At what strain along [001] under uniaxial stress does the minimum direct gap of ZrHfTi2O8 (C222) reach 2.13 eV, to within 0.01 eV? Calculations with PW91 in SIESTA 5.4.2 answer the question. The crystal structures had already been relaxed with PBEsol before these calculations were made. The calculations can only be run at a fixed set of settings, however: 0, +1.2, +2.4 and +3.6 %.

A first calculation at 0 % comes out at 2.23 eV. The search began at an extreme setting, and the result came out too high. That leaves settings on one side only. Trying +1.2 % next gives 2.20 eV.

Drawing a straight line through the two most recent results puts the target near +4.0 %. We run at +3.6 %, the closest setting on offer, and get 2.13 eV. That is within the tolerance, so the search stops here.